The question considered is which biaxial strain in the (010) plane brings the mean nearest-neighbour distance of Ti3VSi4 (Pmmm) to 2.6315 Å, with a tolerance of 0.0080 Å. It is answered by PBE calculations in Quantum ESPRESSO. Calculations are available only at the following settings: -3, -1.5, 0, +1.5 and +3 %.

The run at 0 %, the first of the series, gives 2.5742 Å. As stretching a crystal usually moves its atoms apart, and the value obtained so far was too low, the search continued with +3 %. The result was 2.6530 Å. A linear estimate from the last two results places the target near +2.2 %. The closest setting, +1.5 %, gives 2.6132 Å. No setting meets the tolerance. The target of 2.6315 Å lies between the results for the neighbouring settings +1.5 % and +3 %, but neither is close enough. The closer of the two is +1.5 %, with 2.6132 Å. A straight line between the two results reaches the target at about +2.2 %.